The task is to find the pressure at which Ag (fcc) has a density of 11.44 g/cm³, within 0.03 g/cm³, using LDA in GPAW. Calculations are available only at 0, 3, 6 and 9 GPa.

The first run, at 0 GPa, gives 11.20 g/cm³. 3 GPa comes next and gives 11.43 g/cm³. It was chosen because the value so far is too low and pressure raises the density. This is within the tolerance, so the search ends after two runs.